# Which of the crystals of space group Pmm2 that contain phosphorus reaches the wanted band gap

Which of 11 crystals of space group Pmm2 that contain phosphorus has a band gap of 1.130 eV, within 0.040 eV? The band gap is calculated with PBE in Elk 10.4.9, one candidate at a time. Before these calculations, the structures had been relaxed with PBEsol. For each candidate, the mean atomic mass is already available:

```json
[
  {"candidate": "AlInAsP", "mean atomic mass (u)": 61.92},
  {"candidate": "AlInSbP", "mean atomic mass (u)": 73.63},
  {"candidate": "Zn3BiP", "mean atomic mass (u)": 87.22},
  {"candidate": "InSbAsP", "mean atomic mass (u)": 85.62},
  {"candidate": "GaIn3Sb3P", "mean atomic mass (u)": 101.30},
  {"candidate": "AlGaSbP", "mean atomic mass (u)": 62.36},
  {"candidate": "Al4As3P", "mean atomic mass (u)": 45.46},
  {"candidate": "SrCaPI", "mean atomic mass (u)": 71.39},
  {"candidate": "TaNb3P4", "mean atomic mass (u)": 72.95},
  {"candidate": "GaInAsP", "mean atomic mass (u)": 72.61},
  {"candidate": "Al2In2SbAsP2", "mean atomic mass (u)": 67.78}
]
```

Among crystals of space group Pmm2 that contain phosphorus, a higher mean atomic mass mostly goes with a smaller band gap, according to earlier results. The search uses this as a guide. The first candidate is InSbAsP. Its band gap comes out as 0.000 eV. That is too low, so the next candidate has a lower mean atomic mass: AlInAsP, with 61.92 u. It gives 1.109 eV. The result meets the target value 1.130 eV. This crystal is the one sought, found after two runs.